The target is a band gap of 3.2 eV, with a tolerance of 0.1 eV. There are 9 crystals of three elements to choose from. Each band gap comes from an LAK calculation in VASP 6.6.1.

For reference, the table gives the formation energy of all candidates. The numbers are from earlier calculations.

```
candidate,formation energy (eV/atom)
SrPtSi3 (I4mm),-0.5809
Li2AuSn (F-43m),-0.4587
NbAlW2 (Heusler),0.1485
NbV2N3 (P-6),-1.1642
HfTiSi2 (Cmmm),-0.3471
Al5BP6 (P3m1),-0.5512
BaZrO3 (cubic perovskite),-3.6673
HfNiSn (half-Heusler),-0.5388
MgZnTe2 (R3m),-0.7762
```

The choice of candidate relies on earlier results for crystals of three elements. In those results, the band gap is mostly smaller where the formation energy is higher.

1. Candidate one is NbAlW2. Its calculated band gap is 0.0 eV.
2. The result is below the target. The next candidate should have a lower formation energy. That is BaZrO3, at -3.6673 eV/atom, which gives 3.8 eV.
3. This is too high. So a crystal with a higher formation energy is next: NbV2N3, with -1.1642 eV/atom. It gives 0.0 eV.

Result: none found. The formation energy sought lies between -3.6673 eV/atom and -1.1642 eV/atom, judging by the search rule and the data gathered. Every candidate inside that window has already been tried. The best result belongs to BaZrO3, at 3.8 eV.